# Volume per atom of BeSe (zinc blende) as a function of share of Se replaced by Te

Calculations with GFN1-xTB in tblite 0.8.0 were used to determine the share of Se replaced by Te at which the volume per atom of BeSe (zinc blende) reaches 19.235 Å³, within 0.200 Å³. No settings other than 0, 16.7, 50, 83.3 and 100 % were considered in the calculations.

At 0 %, the first run yields 17.012 Å³. The extreme setting used first gave too low a value. Consequently, only the settings on one side were left to be tried, and the run with 16.7 % followed, yielding 17.783 Å³. A linear estimate through the last two results gives about 48 %. The closest available setting, 50 %, is used next and yields 19.248 Å³. The search ends at 50 %, where 19.248 Å³ meets the target. Three runs were needed.